Among 8 crystals that contain antimony, we look for one with an effective hole mass of 1.03 mₑ, within 0.04 mₑ. The effective hole mass is calculated with r2SCAN in the unnamed code for one candidate after another. The crystal structures used here had been relaxed beforehand with PBEsol.

Earlier calculations have already provided the band gap for all candidates. They are collected in the following table.

```
candidate,band gap (eV)
Al3Ga5InSb3As6 (P31m),0.5
Li2NbSbO6 (R-3),3.4
Al2In4Sb3P3 (Cm),0.5
Al5In2Sb4AsP2 (Cm),0.9
TaSbO4 (I-4m2),0.8
AlIn2SbP2 (Imm2),0.8
AlGa4SbAs4 (Cm),0.8
Sb4SeS5 (P2_1/m),1.3
```

We let earlier results for crystals that contain antimony guide the choice. In those, a larger band gap mostly came with a larger effective hole mass.

The first candidate is Al2In4Sb3P3, and its effective hole mass comes out as 0.15 mₑ. We fall short of the target, so the next candidate is Sb4SeS5, with a larger band gap of 1.3 eV. Its result is 1.04 mₑ. This is the crystal we were looking for, and the search ends here after two runs.